Among 10 crystals that contain tantalum, I want one whose volume per atom is 11.545 Å³, within 0.200 Å³. I run PBEsol in Quantum ESPRESSO, one candidate after another. I already have the mean atomic mass for each candidate. It is listed here:

| candidate | structure | mean atomic mass (u) |
|---|---|---|
| Ta2CrC2 | R-3m | 88 |
| TaNbMo2 | Heusler | 116 |
| Ta5VN6 | P-6 | 87 |
| TaWMo2N4 | P3m1 | 77 |
| TaCr2 | P6_3/mmc | 95 |
| TaNb5P6 | Amm2 | 69 |
| Ta2NbC3 | P-3m1 | 82 |
| ZrHfTaN3 | P-3m1 | 82 |
| Ta3Mo5 | Pmmm | 128 |
| HfTa2NbC4 | R3m | 85 |

For crystals that contain tantalum, I know from earlier results that the volume per atom is mostly larger when the mean atomic mass is higher. I pick candidates accordingly.

I start with TaCr2. Its volume per atom comes out at 13.438 Å³. The result is above the target, so the next pick has a lower mean atomic mass. That is Ta2NbC3, with 82 u, and it gives 10.956 Å³. The last two results, joined by a straight line, point to a mean atomic mass of about 85 u. I pick HfTa2NbC4, at 85 u, and get 11.249 Å³. Too low a result was obtained, and the next candidate, Ta5VN6, was picked for its higher mean atomic mass of 87 u. Its result is 10.875 Å³. Against expectation, Ta5VN6 ends up further from the target. Other things besides the mean atomic mass matter. I carry on. A higher mean atomic mass should raise the result. Candidate Ta2CrC2 (88 u) gives 11.565 Å³. That matches 11.545 Å³, so the search ends here.